## Adjusting strain along [001] under uniaxial stress to reach a chosen mean nearest-neighbour distance in YSc6AlN8 (C2/m)

Target: a mean nearest-neighbour distance of 2.175 Å for YSc6AlN8 (C2/m), within 0.001 Å. To get there, the strain along [001] under uniaxial stress is changed and each run is calculated in VASP 6.6.1 with PBE. Calculations are limited to -0.8, 0, +0.8 and +1.6 %.

First run at 0 %: 2.187 Å. So far the value is too high. Known from physics: stretching a crystal usually moves its atoms apart. Next run uses -0.8 % and gives 2.175 Å. This meets the target of 2.175 Å. Search ends.